**Search among crystals that contain ruthenium for a given volume per atom**

Among 16 crystals that contain ruthenium, a crystal with a volume per atom of 14.2 Å³, within 0.3 Å³, was sought. Candidates were calculated one after another with LDA in VASP. The table below gave the known mean atomic mass of each candidate.

| candidate | mean atomic mass (u) |
|---|---|
| NbRuMo2 (F-43m) | 96.5 |
| RuMo (WC type) | 98.5 |
| Ru2AsS (Pmm2) | 77.3 |
| RuB2 (P6_3/mmc) | 40.9 |
| La2TiRuO6 (Fm-3m) | 52.3 |
| TaAlRu2 (P4/mmm) | 102.5 |
| TiRuPb2O6 (P4/mmm) | 65.9 |
| IrRu (R-3m) | 146.6 |
| ZrRu (CsCl type) | 96.1 |
| Ru8W (I4/mmm) | 110.3 |
| HfV2RuS8 (P2/m) | 53.2 |
| AlNi2Ru (Heusler) | 61.4 |
| NiRuSi2 (P2_1) | 54.0 |
| Fe3RuSi4 (R3) | 47.6 |
| Ru6GeAs (R-3m) | 94.2 |
| RuO2 (Pa-3) | 44.4 |

The choice of candidates followed earlier results for crystals that contain ruthenium, in which a higher mean atomic mass mostly came with a larger volume per atom. The first candidate was Fe3RuSi4, with a volume per atom of 11.1 Å³. Since the value was below the target, the search moved to a higher mean atomic mass with Ru6GeAs, at 94.2 u, which gave 13.6 Å³. A straight line through the last two results put the target at a mean atomic mass of about 105.4 u. Of the remaining candidates, TaAlRu2 (102.5 u) came nearest and gave 14.2 Å³. The result matched the target of 14.2 Å³ within the tolerance, so this crystal was the one sought.